The task was to find which of 14 crystals that contain ruthenium had a density of states near the Fermi level of 1.211 states/eV per atom, within 0.030 states/eV per atom. The density of states near the Fermi level was calculated with PBE in CP2K for one candidate at a time. The atomic positions and cell shapes came from an earlier relaxation with PBEsol. The mean atomic mass of each candidate was already known and is listed in the following table.

\begin{tabular}{lrr}
\hline
candidate & structure & mean atomic mass (u) \\
\hline
MgRu2 & cubic Laves & 75.5 \\
NbRuMo & P3m1 & 96.6 \\
SrCaRuO4 & I4mm & 41.8 \\
TiRuCN & P3m1 & 43.7 \\
RuSnPb2O6 & I4/m & 73.0 \\
RuWGe2 & Heusler & 107.5 \\
AlAgPtRu & F-43m & 107.8 \\
LaRuSi & P4/nmm & 89.4 \\
TaVRu2 & P4/mmm & 108.5 \\
V4Ru4N & Imm2 & 69.1 \\
Al5Ni2IrRu & Pmm2 & 60.6 \\
Nb2VRu3Si3 & Amm2 & 69.4 \\
AlCoRu & Cmcm & 62.3 \\
NbRu & CsCl type & 97.0 \\
\hline
\end{tabular}

The choice was guided by earlier results for crystals that contain ruthenium, in which a higher mean atomic mass was mostly found together with a higher density of states near the Fermi level.

The first calculation was for SrCaRuO4, and the result was 0.461 states/eV per atom. This was too low, so a crystal with a higher mean atomic mass was chosen next: NbRuMo, whose mean atomic mass was 96.6 u. It gave 1.197 states/eV per atom. Since this was close enough to 1.211 states/eV per atom, this crystal was the one looked for and the search ended after two runs.